Among 14 crystals that contain copper, we look for a shear modulus of 64 GPa, with a tolerance of 1 GPa. The shear modulus is calculated with EAM in LAMMPS, one crystal after another.

Here are the volumes per atom of the candidates, from calculations done before.

| candidate | volume per atom (Å³) |
|---|---|
| Cu2Pb (I4/mmm) | 17.85 |
| AlFeCu3Pd3 (P-4m2) | 13.69 |
| CoCu3Pt3 (Imm2) | 12.94 |
| TaCuAgPt (Pmmm) | 15.66 |
| Fe2NiCu (P4/mmm) | 11.65 |
| CuAg3 (I4/mmm) | 16.02 |
| Co2NiCu2 (R3m) | 11.37 |
| Co3Cu3Pt2 (P4mm) | 11.85 |
| Ti4NiCu5 (P4/mmm) | 14.13 |
| Cu2AgPt (I4/mmm) | 13.52 |
| Co2Cu2Pt (R3m) | 12.09 |
| NiCu2Ag (P4mm) | 13.34 |
| CoNi2Cu6Pt3 (Pmm2) | 11.71 |
| Fe7Cu (Fm-3m) | 11.94 |

Earlier work on crystals that contain copper shows that their shear moduli mostly fall as their volumes per atom grow, so the volume per atom of a candidate is a fair guide to its shear modulus. For Fe7Cu, the first candidate, the shear modulus is 30 GPa. That falls short. A crystal with a smaller volume per atom is next, namely Co2NiCu2 at 11.37 Å³, giving 64 GPa. So this is the crystal that matches the target of 64 GPa, and the search ends.